This search sought the biaxial strain in the (100) plane giving Al2Ga4P3N3 (Cm) a density of 4.497 g/cm³, within 0.010 g/cm³. All runs used PBEsol with VASP. Runs were possible only at -4.5, -3, -1.5 and 0 %.

The first run, at -3 %, gave 4.416 g/cm³.

The last value came out too low. As stretching a crystal usually lowers its density, the appropriate side was clear, and -4.5 % produced 4.493 g/cm³.

This was within the tolerance, and the search for 4.497 g/cm³ ended after two runs.